### Zr3HfO8 (I-42m): adjusting the biaxial strain in the (001) plane to match a given density

Here is a search problem. For Zr3HfO8 (I-42m), at which biaxial strain in the (001) plane does the density come to 7.26 g/cm³ within 0.02 g/cm³? The runs use PBE in VASP. Keep in mind that results can be obtained for -3.6, -2.4, -1.2 and 0 % only, so those are the settings we can check.

We start at 0 %. The result is 7.00 g/cm³. The current value is too low, and stretching a crystal usually lowers its density. Both together point to −1.2 % as the next setting. Running it gives 7.13 g/cm³. The last two runs define a straight line that meets the target at around −2.4 %. At −2.4 %, the closest setting, we get 7.26 g/cm³. The result falls within the tolerance, so the search is finished after three runs.

All of the runs so far are collected in the following table, listed in the order they were made.

| strain (%) | density (g/cm³) |
|---|---|
| 0 | 7.00 |
| −1.2 | 7.13 |
| −2.4 | 7.26 |